For SiO2 (rutile), we search for the thickness of a film with (100) faces that gives a minimum direct gap of 4.691 eV within 0.002 eV, using PBE in CP2K. For this question, the data set offers runs at 4.2, 8.5, 12.7 and 16.9 Å and nowhere else.

A first run at 4.2 Å returns 4.875 eV. A value that is too high at the outermost setting leaves only one direction open. The search therefore tries 8.5 Å next and obtains 4.718 eV. The direction is right but the step is too small. A run further on, at 16.9 Å, gives 4.692 eV. That matches the target of 4.691 eV within the tolerance, and the search ends after three runs.